### Finding the pressure that gives MoH3F3 (R3m) the wanted mean nearest-neighbour distance

I need the pressure at which MoH3F3 (R3m) has a mean nearest-neighbour distance of 1.7905 Å, with a tolerance of 0.0006 Å. To find it I ran r2SCAN+D3(BJ) calculations in VASP at several settings. The settings open to me are 0, 4, 8 and 12 GPa. Nothing in between can be run.

My first setting was 8 GPa, which gives 1.7820 Å. It is known that pressure usually brings the atoms closer together. The value I have is too low, so I stepped to 0 GPa on the appropriate side and obtained 1.7903 Å. That is within tolerance, so I stopped there.